**Matching a desired Young's modulus across crystals of space group P-4m2**

The question here is which of 11 crystals of space group P-4m2 has a Young's modulus of 72.11 GPa, within 6.00 GPa, with the Young's modulus calculated for one candidate at a time at the PET-OMat-S level in UPET.

The volume per atom of each candidate is known from earlier calculations and is listed in the following table.

```
candidate   volume per atom (Å³)
TiV3W8                    16.953
NbSiC2                    12.493
GaAlAs2                   23.679
GaAlP2                    20.873
InAuP2                    23.233
Y2MnIrPb2                 23.763
InAlN2                    13.117
MgZnO2                    12.325
GaAlSb2                   30.140
Zr3WO8                    11.228
Al2GaInSb4                31.664
```

Since earlier results for crystals of space group P-4m2 show that those with a larger volume per atom mostly have a lower Young's modulus, the volume per atom of each candidate offered a guide to where its Young's modulus would lie.

The first candidate is GaAlAs2, whose Young's modulus comes out as 97.99 GPa.

Because the last value is too high, Y2MnIrPb2 is chosen next for its larger volume per atom of 23.763 Å³, yielding 72.66 GPa.

This value matches the target of 72.11 GPa within the tolerance, so this crystal is the one sought.